Mean nearest-neighbour distance of SiGe3O8 (Immm) as a function of biaxial strain in the (001) plane

Calculations with PBEsol, carried out in VASP, are used to find the biaxial strain in the (001) plane that brings the mean nearest-neighbour distance of SiGe3O8 (Immm) to 1.7899 Å, within 0.0040 Å. Runs exist for -3, -1.5, 0, +1.5 and +3 % only.

A first calculation at 0 % returns 1.8314 Å.

It is known that stretching a crystal usually moves its atoms apart. With the current value too high, the next run uses -3 % and yields 1.7913 Å. With that, the result lies within the tolerance, and the search stops after two runs.